### Finding the biaxial strain in the (0001) plane that gives AlN (wurtzite) a chosen density

For AlN (wurtzite), we look for the biaxial strain in the (0001) plane at which the density equals 3.08 g/cm³ within 0.01 g/cm³. Each run uses PET-OMAD-S in UPET. We can run the calculation only at 0, +1.5, +3 and +4.5 %.

We start the search at +1.5 %, which gives 3.19 g/cm³. So far the value is too high. Given that stretching a crystal usually lowers its density, the search turns to +4.5 %, where the calculation yields 3.08 g/cm³. Here the result reaches the target of 3.08 g/cm³ within the tolerance, and the search ends.